**A crystal with a target volume per atom among crystals of three elements**

Here 12 crystals of three elements are screened for a volume per atom of 11.92 Å³, within 0.80 Å³. The volume per atom of each candidate is computed separately with PBE in VASP. The following table lists the mean atomic mass, which is known for every candidate.

| candidate | structure | mean atomic mass (u) |
|---|---|---|
| CaMg3O4 | Pm-3m | 22 |
| Co4SiGe3 | R3 | 60 |
| Pb5Te2S3 | I-4m2 | 139 |
| Co4SiSb2 | I4/mcm | 72 |
| ErNi4B4 | P4_2/n | 49 |
| Er2Ni17B3 | R-3m | 62 |
| Cr2CdBi | Fmmm | 106 |
| NbAsO5 | P4/nmm | 35 |
| InCu2Sb | Pmn2_1 | 91 |
| AlGa2Sb3 | I-4m2 | 89 |
| PrVSi3 | P6_3/mmc | 55 |
| CdSeO4 | Pmn2_1 | 43 |

Earlier results for crystals of three elements show that those with a higher mean atomic mass mostly have a larger volume per atom. This guides the choice of candidates.

1. The first candidate is Co4SiSb2. Its volume per atom comes out as 14.24 Å³.
2. Since the result is too high, Er2Ni17B3 is chosen next for its lower mean atomic mass of 62 u. It yields 11.75 Å³.

The result meets the target of 11.92 Å³ within the tolerance. This crystal is the one sought, and the search ends after two runs.